A search over the pressure for a target lattice parameter a of SrSnBr4 (P4/nmm)

For SrSnBr4 (P4/nmm), the lattice parameter a depends on the pressure. The aim is a lattice parameter a of 5.603 Å, within 0.010 Å. We calculate it with r2SCAN+rVV10 in the unnamed plane-wave code. Only the settings 0, 1, 2, 3 and 4 GPa can be computed. Values between them are not available.

We begin at 1 GPa. The result is 5.541 Å.

So far the result is too low. It is known that pressure usually shortens the lattice parameters. The search therefore moves to 0 GPa. The value there is 5.599 Å. This is within the tolerance. No further run is needed.